Which of 11 crystals of space group P4/nmm has a maximum atomic spin moment of 4.60 μB, to within 0.20 μB? To answer this, the maximum atomic spin moment is calculated with PBE+U in VASP for one candidate at a time. The table below lists the volume per atom of each candidate, taken from earlier calculations.

| candidate | volume per atom (Å³) |
|---|---|
| MnCd2GeO5 | 13.75 |
| EuPd2Bi2 | 26.02 |
| EuCu2Sb2 | 22.71 |
| Sr2CoO3F | 14.22 |
| Ba2CrO3F | 16.10 |
| EuNi2Bi2 | 22.84 |
| NaScMn2O4 | 13.31 |
| EuIr2SiGe | 18.36 |
| GdGa2Au2 | 20.38 |
| LiFe2BiO4 | 14.00 |
| EuPt2Bi2 | 26.32 |

Earlier results for crystals of space group P4/nmm show that those with a larger volume per atom mostly have a larger maximum atomic spin moment, and this guides the choice of candidates. For EuIr2SiGe, the first candidate, the calculation yields 6.67 μB. Being too high, this value points to a crystal with a smaller volume per atom. NaScMn2O4, with 13.31 Å³, is calculated next and gives 4.50 μB. This crystal is therefore the one sought, and the search ends.